**Finding the biaxial strain in the (0001) plane that gives Ti3SiC2 (P6_3/mmc) a chosen density**

Calculations with PBE, run in VASP 6.6.1, can tell us at which biaxial strain in the (0001) plane the density of Ti3SiC2 (P6_3/mmc) comes to 4.289 g/cm³, within a tolerance of 0.020 g/cm³. Only the following settings can be computed: -3, -1.5, 0, +1.5 and +3 %.

The first run, at 0 %, gives 4.482 g/cm³. With the current result too high, physics offers a clear hint: stretching a crystal usually lowers its density. Following that hint, the search moves to +3 %, which gives 4.294 g/cm³. This is close enough to the target of 4.289 g/cm³, so the search stops after two runs.